The question is which of 12 crystals that contain antimony has a density of 5.1 g/cm³, within 0.2 g/cm³. The density is calculated for one candidate at a time with PBE in VASP 6.6.1. The following table lists each candidate with its mean atomic mass.

```
candidate    structure  mean atomic mass (u)
K8Sb5P              Cm                 68.04
GaAg3Au3Sb         R3m                138.25
Cu3Ag3SnSb        Pmm2                 94.34
Mn2CdSb          P-6m2                 86.01
GaIn2B2Sb5        Imm2                 92.98
Al3Sb2As          Imm2                 66.56
Mg14AlSb         P-6m2                 30.56
In4SbAsP2        P-42m                 89.74
CoSb2           P2_1/c                100.82
AlGa3Sb4          P3m1                 90.40
Ag3Bi2SbSe6      P-3m1                111.43
Bi3SbO7            P-1                 78.24
```

For crystals that contain antimony, the mean atomic mass and the density tend to rise together. A higher mean atomic mass usually means a higher density. The search uses this pattern.

Candidate one is Mg14AlSb. The calculated value is 2.3 g/cm³. The result falls short. Next comes Al3Sb2As, with a higher mean atomic mass of 66.56 u. The calculation gives 4.0 g/cm³. If the last two results are joined by a straight line, the target corresponds to a mean atomic mass of roughly 89.85 u. Among those not yet calculated, In4SbAsP2 (89.74 u) is nearest, and the result is 5.0 g/cm³. This is the crystal sought. The search stops after three runs.